### Search among crystals of two elements by density

Calculations with PBE in the unnamed code, done for one candidate at a time, are used to find which of 10 crystals of two elements has a density of 4.4 g/cm³, within 0.3 g/cm³.

Below, each candidate appears with its known mean atomic mass.

```
candidate   structure  mean atomic mass (u)
Zn5O3           P-6m2                  46.9
Ca3W       Cu3Au type                  76.0
Rb3Si2         P6/mmm                  62.5
Hf4C             P2/m                 145.2
Hf3Pb2          Pm-3m                 190.0
TaF            P6/mmm                 100.0
Li2Rh       CdI2 type                  38.9
Si5C19           P3m1                  15.4
OsGe7           Fm-3m                  87.3
RuSi6           P-3m1                  38.5
```

Since earlier results for crystals of two elements show a higher density mostly where the mean atomic mass is higher, the candidates are chosen with this in mind. First comes RuSi6, whose density comes out as 3.3 g/cm³. Too low. Moving to a higher mean atomic mass, the next choice is Zn5O3 (46.9 u), which yields 4.9 g/cm³. The next candidate, Li2Rh, has a lower mean atomic mass (38.9 u), as the last result was too high. It gives 4.4 g/cm³. With this crystal found, the search is complete after three runs.